### Finding the biaxial strain in the (0001) plane that gives SiC (R3m) a set volume per atom

At which biaxial strain in the (0001) plane does the volume per atom of SiC (R3m) come to 10.16 Å³, within 0.04 Å³? We find out with PET-OMAD-S in UPET 0.3.1. Our data set gives results at -2, -1, 0, +1 and +2 % only.

The first run, at +2 %, gives 10.72 Å³. Our current result is too high. Because stretching a crystal usually gives it more volume, we choose 0 % next. That run gives 10.35 Å³. We draw a straight line through the last two results. It hits the target near −1.0 %. We run at −1 %, the closest setting, and get 10.17 Å³. This meets the target of 10.16 Å³. The search ends.